## Which biaxial strain in the (110) plane gives Zr2SiGeO8 (I-4m2) the wanted static permittivity

The static permittivity of Zr2SiGeO8 (I-4m2) depends on the biaxial strain in the (110) plane. Which biaxial strain in the (110) plane gives 14.8, within 0.1? PBEsol calculations in the unnamed plane-wave code are used to find out. Runs are available only at -1, 0, +1 and +2 %.

First run: 0 %, giving 14.2. That is too low. One run does not show which way to go. A second run is made at +2 %. It gives 15.4.

A straight line through the last two runs reaches the target at about +1.0 %. The nearest setting available is +1 %. It gives 14.8. That is close enough to 14.8. Search done after three runs.